## Which of the crystals of three elements reaches a given density of states at the Fermi level

Which of 8 crystals of three elements has a density of states at the Fermi level of 0.438 states/eV per atom, within 0.020 states/eV per atom? This is answered by calculating the density of states at the Fermi level of one candidate at a time, with LDA in GPAW. The crystal structures had been relaxed with rev-vdW-DF2 before these calculations were made. Below, the candidates are listed with their mean atomic mass, which did not need to be calculated for the search.

| candidate | mean atomic mass (u) |
|---|---|
| CdGeSe2 (I4/mcm) | 86 |
| WPI (P-6m2) | 114 |
| ZnCdO2 (P4/mmm) | 52 |
| VTeSe (P-3m1) | 86 |
| CdGeTe2 (I4/mcm) | 110 |
| WBiI (P-6m2) | 173 |
| CdGeS2 (I4/mcm) | 62 |
| GeSnTe2 (Pmn2_1) | 112 |

The choice of candidates is guided by earlier results for crystals of three elements. In these, a higher mean atomic mass has mostly come with a higher density of states at the Fermi level.

First, CdGeS2 is calculated. Its density of states at the Fermi level is 0.352 states/eV per atom.

To bring the result up, the search picks a crystal with a higher mean atomic mass: CdGeSe2 (86 u). It gives 0.448 states/eV per atom.

The search stops here, since this crystal is the one that was looked for.